We want the volume per atom that brings the pressure of NaF (rock salt) to -1.1 GPa, give or take 0.3 GPa. Calculations with RPBE+D4, run in VASP 6.6.1, are used to find it. The set-up allows 12.541, 13.035, 13.307, 13.578, 13.85 and 14.121 Å³ only, so any answer has to come from one of these.

Starting at 12.541 Å³, the result is 3.6 GPa.

Current result too high. Physically, a smaller volume means a higher pressure. That points towards 13.307 Å³, which returns 0.7 GPa.

Drawing a straight line through the last two points puts the target near 13.78 Å³. We run the nearest available setting, 13.85 Å³, and get -0.9 GPa.

Inside the tolerance, so no further runs are needed. Three runs in all.

Summary of the runs, in chronological order:

\begin{tabular}{lr}
\hline
volume per atom (Å³) & pressure (GPa) \\
\hline
12.541 & 3.6 \\
13.307 & 0.7 \\
13.85 & -0.9 \\
\hline
\end{tabular}